For KAg3Se2 (C2/m), the share of Ag replaced by Na giving a density of 4.381 g/cm³ within 0.200 g/cm³ is sought by calculation (PBE, VASP). Available settings for the runs: 0, 33.3, 50, 83.3 and 100 %. No other values can be run.

At 100 % the first run gives 2.439 g/cm³. The starting setting was the end of the available range, and its value was too low. The search can move in one direction only. Next: 83.3 %, giving 3.119 g/cm³.

Straight-line estimate: 52 %. Next run at the nearest available setting, 50 %. Result 3.757 g/cm³. A straight line through the last two runs reaches the target at about 17 %. Nearest available setting 33.3 %: 4.369 g/cm³. The target was 4.381 g/cm³, and this result is within tolerance. Done.

For reference, the full sequence of runs is tabulated below.

```
share replaced (%)  density (g/cm³)
100                           2.439
83.3                          3.119
50                            3.757
33.3                          4.369
```